Among 15 crystals that contain fluorine, I wanted to find one with a band gap of 5.4 eV, allowing 0.3 eV. Rather than calculating all of them, I computed the band gap with HSE06@PBE in GPAW for one candidate after another. I did not relax the structures with the method used for the properties but beforehand, with r2SCAN. The table below gives the mean atomic mass of every candidate, which was known before the search began.

| candidate | structure | mean atomic mass (u) |
|---|---|---|
| BaAlBO3F2 | P-62c | 32.64 |
| NaBiF6 | Fm-3m | 43.24 |
| K2SnF6 | Fm-3m | 34.54 |
| Cs2InAgClF5 | I4mm | 61.90 |
| K2GeF6 | Fm-3m | 29.42 |
| K2PbF6 | Fm-3m | 44.38 |
| KHF2 | I4/mcm | 19.53 |
| BiF3 | Fm-3m | 66.49 |
| SnPbCl2F2 | P4mm | 72.47 |
| BiCl2F | P4/mmm | 74.72 |
| CsPbF3 | R3c | 79.42 |
| MgF2 | Pa-3 | 20.77 |
| SrAgSF | P4/nmm | 61.64 |
| Y3AlF12 | Im-3m | 32.60 |
| Ga4P3F3 | Cm | 42.88 |

Earlier results for crystals that contain fluorine show that those with a higher mean atomic mass mostly have a smaller band gap. I use this to guide the choice of the next candidate. For K2SnF6, the first candidate, I obtain 7.9 eV. This is too high, so I turned to a crystal with a higher mean atomic mass: SrAgSF, whose mean atomic mass is 61.64 u. It gives 2.3 eV. From the last two results, a linear estimate gives a mean atomic mass of about 46.64 u for the target. The candidate left with the closest mean atomic mass is K2PbF6 (44.38 u), and it gives 5.5 eV. This is the crystal I was looking for, so the search ends here, after three runs.